Which biaxial strain in the (0001) plane brings the minimum direct gap of GaSe (P6_3/mmc) to 0.60 eV, give or take 0.03 eV? Runs with vdW-DF-cx in SIESTA settle it. The available runs cover -0.8, 0, +0.8 and +1.6 % and nothing in between.

The first run, at 0 %, gives 0.80 eV.

The result lies above the target, and one run cannot tell whether to raise or lower the setting. A second run at +1.6 % probes this and gives 0.43 eV.

Drawing a straight line through the last two points puts the target near +0.86 %. The closest setting we can use is +0.8 %, and it yields 0.61 eV.

This lies close enough to the target to end the search.